**Looking through crystals with the zinc-blende structure for a given longitudinal speed of sound**

Which of 8 crystals with the zinc-blende structure has a longitudinal speed of sound of 3.851 km/s, within 0.070 km/s? We calculate the longitudinal speed of sound for one candidate at a time with PW91 in SIESTA.

The table below gives the volume per atom for each candidate, as obtained in earlier calculations.

| candidate | volume per atom (Å³) |
|---|---|
| InP | 26.79 |
| InN | 16.48 |
| CdTe | 36.24 |
| CdSe | 29.24 |
| MgTe | 34.88 |
| CdS | 25.62 |
| SiSn | 28.35 |
| HgTe | 36.58 |

For crystals with the zinc-blende structure, earlier results suggest that the longitudinal speed of sound is mostly lower where the volume per atom is larger. We let this guide the search.

The first candidate is CdS, and its longitudinal speed of sound comes out as 4.130 km/s. That is too high, so next comes a crystal with a larger volume per atom: SiSn, whose volume per atom is 28.35 Å³. It gives 5.055 km/s. The rule of thumb fails for SiSn, whose result lies further from the target. So the volume per atom is not all that counts. We continue. To bring the result down, we choose HgTe, whose volume per atom is larger at 36.58 Å³. The calculation gives 2.805 km/s. The straight line through the last two results meets the target at a volume per atom of about 32.75 Å³, so MgTe, with 34.88 Å³, comes next. It gives 3.816 km/s. With 3.816 km/s, MgTe meets the target of 3.851 km/s, and the search ends after four runs.